Runs with MACE-MPA-0 in MACE are used to find the pressure at which LaAlO3 (cubic perovskite) reaches a density of 6.753 g/cm³. A deviation of up to 0.020 g/cm³ is accepted. Calculations are available only at 0, 3, 6, 9 and 12 GPa.

A first calculation at 0 GPa yields 6.399 g/cm³.
A result that is too low calls for a change of setting. The change is chosen because pressure raises the density. 3 GPa is taken next. It yields 6.492 g/cm³.
By a straight line through the last two results, the target lies at about 11.4 GPa. Of the available settings, 12 GPa is nearest. It yields 6.755 g/cm³.
The result matches the target of 6.753 g/cm³ within the tolerance. No further run is needed.